The task is to bring the density of VMnSbAs (P3m1) to 7.724 g/cm³, within 0.030 g/cm³, by changing the pressure. Each run is a PBEsol calculation in GPAW. The choice is limited to 0, 2, 4 and 6 GPa. A run at a setting in between is not possible.

The first run, at 2 GPa, gives 7.522 g/cm³. The last run gives a value that is too low. The next setting follows from the fact that pressure raises the density. It is 6 GPa, and it gives 7.802 g/cm³. By a straight line through the last two runs, the target lies near 4.9 GPa. The nearest setting is 4 GPa. It yields 7.660 g/cm³. So none of the available settings works. The results for the neighbours 4 GPa and 6 GPa enclose 7.724 g/cm³, yet both lie outside the tolerance. The nearer one is 4 GPa, with 7.660 g/cm³. A straight line through both results reaches 7.724 g/cm³ near 4.9 GPa.